We have 16 films with (11-20) faces that contain arsenic and want the one whose ionisation energy is 5.93 eV, within 0.04 eV. Each candidate gets its own HSE06 calculation in VASP 6.6.1, one after another. Before any of this, the structures had been relaxed with a different method, r2SCAN. Each candidate's band gap is already known from earlier calculations, and the table below lists them:

| candidate | crystal structure | film | band gap (eV) |
|---|---|---|---|
| GaInAs2(11-20) | P3m1 | 8.3 Å | 1.887 |
| Al3Ga2As5(11-20) | R3m | 4.0 Å | 2.517 |
| Al3GaBiAs3(11-20) | R3m | 8.3 Å | 1.361 |
| Al5SbAs3P(11-20) | R3m | 8.1 Å | 1.602 |
| In5Sb3As2(11-20) | R3m | 9.0 Å | 1.325 |
| GaAlAs2(11-20) | R3m | 4.0 Å | 2.480 |
| AlGa2Sb2As(11-20) | P3m1 | 6.4 Å | 0.747 |
| AlGa4Sb2As3(11-20) | R3m | 8.3 Å | 1.485 |
| GaIn4As5(11-20) | R3m | 4.2 Å | 2.222 |
| Ga2BAs3(11-20) | P3m1 | 7.7 Å | 1.431 |
| Ga4BSb2As3(11-20) | R3m | 8.0 Å | 1.112 |
| B5Sb2AsP2(11-20) | R3m | 6.9 Å | 1.024 |
| Ga2In3Sb2As3(11-20) | R3m | 8.6 Å | 1.420 |
| Al4SbAsP2(11-20) | R3m | 4.1 Å | 2.663 |
| MgCdAsCl(11-20) | P3m1 | 4.4 Å | 2.139 |
| KSn2AsBr2(11-20) | P-6m2 | 8.3 Å | 1.047 |

For films with (11-20) faces that contain arsenic, earlier results show that the band gap and the ionisation energy mostly rise together, with a larger band gap going along with a higher ionisation energy, and that guides the search. The first candidate is GaInAs2(11-20), with an ionisation energy of 5.50 eV. The value is too low. The next choice is therefore GaAlAs2(11-20), which has a larger band gap of 2.480 eV, and its result is 5.90 eV. With that result, close to 5.93 eV, this crystal is the one the search was looking for.